This section searches 12 films with (100) faces for one with an ionisation energy of 8.264 eV, to within 0.100 eV. Candidates are calculated one at a time with HSE06@PBE in GPAW. The crystal structures were not relaxed with the method used for the properties but, in a preceding step, with PBEsol.

Earlier calculations provide the band gap of each candidate, and the table below summarises them.

| candidate | crystal structure | film | band gap (eV) |
|---|---|---|---|
| LaTaO4(100) | I-4m2 | 4.0 Å | 5.783 |
| GaIn2P3(100) | I-4m2 | 6.1 Å | 1.007 |
| RbGeCl3(100) | P2_1/m | 21.9 Å | 4.631 |
| GaAlN2(100) | Pmn2_1 | 7.9 Å | 3.517 |
| BeO(100) | P4_2/mnm | 11.5 Å | 7.389 |
| AlGa2As2P(100) | I-4m2 | 5.9 Å | 0.853 |
| Hf2SO3(100) | – | 10 Å, S at the surface | 2.627 |
| In2O3(100) | Pbcn | 16.0 Å | 2.184 |
| Mg2SiSnO6(100) | – | 10 Å, Sn at the surface | 4.177 |
| Ba2CaB2O6(100) | C2/m | 4.2 Å | 3.731 |
| RbNaLi2O2(100) | Pmn2_1 | 6.9 Å | 2.810 |
| CsCNO(100) | Pnma | 3.9 Å | 5.708 |

Earlier results for films with (100) faces indicate that a larger band gap mostly goes together with a higher ionisation energy. The choice of candidates was based on this.

The first candidate is AlGa2As2P(100), and its ionisation energy comes out as 5.609 eV. As this is below the target, the next candidate is CsCNO(100), whose band gap of 5.708 eV is larger. Its calculation yields 6.860 eV. The value falls short of the target, and the search therefore moves to a larger band gap. For BeO(100), with a band gap of 7.389 eV, the result is 8.264 eV. This crystal therefore meets the target of 8.264 eV, and no further candidates need to be examined.